Here we search 9 crystals of space group P-1 that contain indium for a lattice parameter b of 5.587 Å within 0.040 Å. We run MACE-MPA-0 calculations in MACE 0.3.16, one candidate after the other.

Here are the candidates together with their known mean atomic mass.

```
candidate       mean atomic mass (u)
Sc8AlInN10                     32.08
ZnAl3In                        52.23
In2PO5                         42.58
Li3InMo2As2O14                 31.88
In2AsO5                        48.07
Sc8GaInN10                     34.21
Sc2Al4GaInO12                  28.72
Y2Sc4AlInN8                    38.22
YSc8InN10                      35.17
```

For crystals of space group P-1 that contain indium, earlier results give a useful rule: the mean atomic mass and the lattice parameter b mostly rise together, so a higher mean atomic mass points to a larger lattice parameter b. We let this guide the search. We start with Sc8GaInN10. Its lattice parameter b is 6.408 Å. That is too high, so we turn to a crystal with a lower mean atomic mass: Sc2Al4GaInO12, with 28.72 u. It gives 5.108 Å. A straight line through the last two results puts the target at a mean atomic mass of about 30.74 u. Of the candidates left, Li3InMo2As2O14 comes nearest, with 31.88 u, and it gives 5.592 Å. This result agrees with 5.587 Å within the tolerance, and the search ends with this crystal after three runs.